# Finding the biaxial strain in the (0001) plane that gives MoSeS (R3m) the wanted phonon-limited electron mobility at 300 K normal to the strained plane

We want to find the biaxial strain in the (0001) plane at which MoSeS (R3m) has a phonon-limited electron mobility at 300 K normal to the strained plane of 209.0 cm²/(V s), within 10.0 cm²/(V s). The runs are done with r2SCAN+D3(BJ) in VASP 6.6.1. The mobility also draws on other calculations: HSE06 bands from VASP, and GGA electron–phonon couplings from Quantum ESPRESSO. Keep in mind that calculations are available only at -1.5, -0.75, 0, +0.75 and +1.5 %, so the answer has to be one of these settings.

We start at +0.75 % and obtain 1.5 cm²/(V s). The result falls short of the target. A second point is needed to see the trend, and at +1.5 % we find 0.2 cm²/(V s). Moving away from the target tells us to reverse. A run at 0 % yields 113.4 cm²/(V s). The linear estimate through the last two runs is about -1.27 %. At -1.5 %, the nearest setting available, the result is 206.6 cm²/(V s). The target is met within the tolerance, and the search is complete.

The table below lists all runs described above, in the order in which they were made.

| strain (%) | phonon-limited electron mobility at 300 K normal to the strained plane (cm²/(V s)) |
|---|---|
| 0.75 | 1.5 |
| 1.5 | 0.2 |
| 0 | 113.4 |
| -1.5 | 206.6 |